## SrCuAs (P6_3/mmc): share of As replaced by Sn required for a target lattice parameter c

Question: at which share of As replaced by Sn does the lattice parameter c of SrCuAs (P6_3/mmc) reach 8.633 Å, within 0.005 Å? Answered by calculations with r2SCAN in the unnamed code. Available settings for the runs: 0, 4.17, 6.25 and 12.5 %. No other values can be run.

Starting at 6.25 %, the result is 8.642 Å. Too high. One run does not show which way to go, so a second run at 0 %: 8.569 Å. Target bracketed by 0 % and 6.25 %. Run at 4.17 % gives 8.617 Å. Search ended without a match. The results for 4.17 % and 6.25 %, which are neighbouring settings, lie on either side of 8.633 Å, both outside tolerance. 6.25 % is closest at 8.642 Å. Interpolated setting for the target: about 5.5 %.